### Setting the density of ZrTiGe2O6 (P4/mmm) through the pressure

The aim is to find the pressure at which ZrTiGe2O6 (P4/mmm) has a density of 5.07 g/cm³, to within 0.01 g/cm³. Calculations use PBEsol in VASP 6.6.1. The available settings are 0, 2, 4, 6 and 8 GPa. No other settings can be run.

First run: 0 GPa, giving 5.02 g/cm³. The current result is too low. It is known that pressure raises the density. This points to 4 GPa, which gives 5.13 g/cm³. Drawing a straight line through the last two results gives about 1.8 GPa. At 2 GPa, the nearest setting, the result is 5.08 g/cm³. This lies within the tolerance. The search stops here, after three runs.

Table of all runs, in the order carried out:

| pressure (GPa) | density (g/cm³) |
|---|---|
| 0 | 5.02 |
| 4 | 5.13 |
| 2 | 5.08 |